### Setting the lattice parameter c of Si (C2/m) through the share of Si replaced by C

The lattice parameter c of Si (C2/m) should reach 6.2478 Å, within 0.0400 Å. The share of Si replaced by C needed for this is found from r2SCAN calculations in VASP 6.6.1. Calculations are available only at the following settings: 0, 12.5, 50, 75 and 100 %.

The run at 0 % comes first and gives 6.3340 Å. Because the first setting lay at the limit of the range and the value came out too high, only one side is left to search. The run at 12.5 % gives 6.1320 Å. The search ends without a setting that meets the target. The settings 0 % and 12.5 % are adjacent, and their results enclose 6.2478 Å, yet both lie outside the tolerance. Of the two, 0 % comes closest with 6.3340 Å. Interpolating linearly gives about 5 %.